### Finding the biaxial strain in the (0001) plane that gives AlGaSeS (P3m1) the wanted density

Let's find which biaxial strain in the (0001) plane brings the density of AlGaSeS (P3m1) to 3.691 g/cm³, within 0.010 g/cm³. The calculations use PBE+D3(BJ) in VASP 6.6.1. Runs exist for -1.2, 0, +1.2 and +2.4 %. Those are the only settings we can pick from.

Our first setting is -1.2 %, and it gives 3.826 g/cm³.

The value so far is too high. We know that stretching a crystal usually lowers its density, so the next setting should lie on the side that corrects this. That points to 0 %, which gives 3.758 g/cm³.

A straight line through the last two results hits the target at roughly +1.2 %. The nearest setting to that is +1.2 %, which gives 3.693 g/cm³.

That meets the target of 3.691 g/cm³ within the tolerance. The search took three runs in total.